### Which pressure yields the wanted density in Ga3InSe3S (P3m1)

The goal is the pressure at which Ga3InSe3S (P3m1) has a density of 5.548 g/cm³, to within 0.030 g/cm³. Each run uses rev-vdW-DF2 in VASP. Only 0, 1.5, 3, 4.5 and 6 GPa are open to calculation.

A first calculation at 4.5 GPa gives 5.436 g/cm³. So far the result is too low. We know that pressure raises the density. That points to 6 GPa, which gives 5.568 g/cm³. This is within the tolerance. The search ends. By interpolation, the exact target of 5.548 g/cm³ lies at about 5.77 GPa.